Using PBE in Quantum ESPRESSO 7.5, I went through 11 films with (10-10) faces one at a time to find one with a surface energy of 3.17 J/m², allowing 0.10 J/m². The mean nearest-neighbour distance of each candidate was already known from earlier calculations:

| candidate | crystal structure | film | mean nearest-neighbour distance (Å) |
|---|---|---|---|
| NiRu(10-10) | R-3m | 4.5 Å | 2.4656 |
| Cd6Te5Se(10-10) | P31m | 13.9 Å | 2.7736 |
| TiCrSe2(10-10) | P-3m1 | 9.5 Å | 2.5491 |
| Al2InN3(10-10) | P-3m1 | 7.9 Å | 1.9420 |
| CrSb(10-10) | NiAs type | 3.5 Å | 2.6876 |
| Pb6SeS5(10-10) | P-3m1 | 11.1 Å | 2.7881 |
| Co(10-10) | hcp | 8.6 Å | 2.4433 |
| Ti2CN(10-10) | R-3m | 4.4 Å | 1.9673 |
| Ta2NbN3(10-10) | P-62m | 13.3 Å | 2.1799 |
| In2Bi(10-10) | P6_3/mmc | 9.5 Å | 3.1333 |
| TaW2(10-10) | P-3m1 | 11.8 Å | 2.6671 |

In earlier results for films with (10-10) faces, the surface energy was mostly lower when the mean nearest-neighbour distance was larger, which I used to pick the next candidate. The first candidate was CrSb(10-10), and its surface energy came out as 0.90 J/m². Since the value was too low, I went for Ti2CN(10-10), with a smaller mean nearest-neighbour distance of 1.9673 Å. It came out at 3.71 J/m². A straight line through the last two results put the target at a mean nearest-neighbour distance of about 2.1057 Å. Of the crystals left, Ta2NbN3(10-10) came nearest (2.1799 Å), and it gave 3.11 J/m². That matched the target of 3.17 J/m² within the tolerance, which made this crystal the answer.